Which of 8 crystals of space group R3m has a minimum direct gap of 0.977 eV, within 0.030 eV? Candidates are calculated one at a time with AM05 in SIESTA. Structure relaxation had been done separately with rev-vdW-DF2. The mean atomic mass is available for all candidates and appears in the following table.

| candidate | mean atomic mass (u) |
|---|---|
| ZnSnS2 | 62.05 |
| CdSnS2 | 73.81 |
| GeSb2Se4 | 90.29 |
| PbSnS2 | 97.51 |
| HgSnS2 | 95.86 |
| Ge2Bi2Te5 | 133.47 |
| WS2 | 82.65 |
| GeSb2Te3S | 104.43 |

Earlier results are available for crystals of space group R3m. They show that the minimum direct gap mostly falls as the mean atomic mass rises, so a higher mean atomic mass points to a smaller minimum direct gap. This guides the selection.

The first candidate is ZnSnS2, with a minimum direct gap of 1.179 eV. Too high a result calls for a higher mean atomic mass. The candidate CdSnS2, at 73.81 u, gives 0.971 eV. This crystal meets the target within the tolerance. The search is complete.